Finding the shear strain between [0001] and [11-20] that gives Li2TaSbO6 (R3) a target band gap

The target here is a band gap of 3.025 eV for Li2TaSbO6 (R3), accepted within 0.008 eV. Runs at different values of the shear strain between [0001] and [11-20] are calculated with LDA in GPAW until one meets it. The calculations start from structures that were relaxed earlier with PBEsol. The set of settings for which runs can be carried out is fixed to 0, +1.5, +3 and +4.5 %.

The first run, at +3 %, gives 2.972 eV. The value is too low. Since one run alone does not tell which direction raises it, a second run follows at 0 %, giving 3.072 eV. A straight line through the last two runs reaches the target at about +1.4 %. The nearest available setting is +1.5 %, which gives 3.024 eV. The search is complete after three runs, because this value is within the tolerance.